Which of 14 crystals that contain aluminium has a maximum zone-centre phonon frequency without LO shift of 447 cm⁻¹, within 20 cm⁻¹? The maximum zone-centre phonon frequency without LO shift is calculated with PET-OMAD-S in UPET, one candidate at a time.

The table lists the bulk modulus of every candidate, as known from earlier calculations.

| candidate | structure | bulk modulus (GPa) |
|---|---|---|
| AlB4Sb5 | Imm2 | 85.7 |
| Al6PN5 | P31m | 166.8 |
| AlBAsN | R3m | 146.8 |
| AlMoN2 | R-3m | 309.9 |
| Li4AlAu2Pb | R3m | 58.2 |
| Al4C3 | R-3m | 161.6 |
| Al2GaBN4 | P3m1 | 213.4 |
| SrAl2As2 | P6_3/mmc | 56.4 |
| Al2GaSbAs2 | P3m1 | 59.1 |
| Al7GaAs4P4 | Pmm2 | 75.6 |
| Al6SbAs2P3 | P3m1 | 70.5 |
| NbAlO4 | C2/c | 223.1 |
| AlCu6Pb | Pmm2 | 110.7 |
| Sc3Al3Ga2N8 | Cmm2 | 169.2 |

Among crystals that contain aluminium, a higher bulk modulus has mostly gone with a higher maximum zone-centre phonon frequency without LO shift in earlier results, and the choice follows this.

First: AlBAsN, giving 848 cm⁻¹.

To come down, the search turns to a lower bulk modulus: SrAl2As2 (bulk modulus 56.4 GPa) yields 405 cm⁻¹.

A straight line through the last two results puts the target at a bulk modulus of about 65.0 GPa. Nearest among those left is Al6SbAs2P3 (70.5 GPa), which gives 440 cm⁻¹.

This is the crystal sought. The search took three runs.